Among 11 crystals of space group P-4m2, which one reaches a band gap of 4.068 eV, within 0.100 eV? We calculate the band gap with HSE06 in the unnamed plane-wave code, candidate by candidate. The atomic positions and cells had already been relaxed with PBE.

For each candidate, the mean atomic mass is already known:

<table>
<tr><th>candidate</th><th>mean atomic mass (u)</th></tr>
<tr><td>ScTaO4</td><td>48.3</td></tr>
<tr><td>AlInAsP</td><td>61.9</td></tr>
<tr><td>GaAlAs2</td><td>61.6</td></tr>
<tr><td>MgMnTe2</td><td>83.6</td></tr>
<tr><td>In2AsP</td><td>83.9</td></tr>
<tr><td>Al2GaInSb4</td><td>90.7</td></tr>
<tr><td>InAlSb2</td><td>96.3</td></tr>
<tr><td>Zn2TeS</td><td>72.6</td></tr>
<tr><td>Al2GaTlSb4</td><td>101.9</td></tr>
<tr><td>Ca2MgGe2Pb</td><td>76.2</td></tr>
<tr><td>Al6BiSb5</td><td>81.6</td></tr>
</table>

Among crystals of space group P-4m2, a higher mean atomic mass mostly goes with a smaller band gap. Earlier results show this. It guides which candidate to try next.

First candidate: Al6BiSb5, with a band gap of 1.634 eV.

The last result is too low. So the next candidate has a lower mean atomic mass: ScTaO4, at 48.3 u. It gives 4.119 eV.

This is the crystal we wanted. No further candidates are needed.